## Setting the transverse strain of AlGaInSb3 (P3m1) through the strain along [1-100] under uniaxial stress

The strain along [1-100] under uniaxial stress is sought at which the transverse strain of AlGaInSb3 (P3m1) reaches 0.54 %, within 0.06 %. This is answered by calculations with PBEsol in GPAW. Calculations can be carried out at -2, -1, +1 and +2 %, and at no other settings.

The starting point is -1 %. There, 0.30 % is found. -2 % is chosen next. The reason is that the current value is too low and a crystal that is stretched in one direction usually shrinks across it. The run at -2 % gives 0.57 %. This lies within the tolerance of the target. The search is finished after two runs. An interpolation between the runs places exactly 0.54 % at about -1.89 %.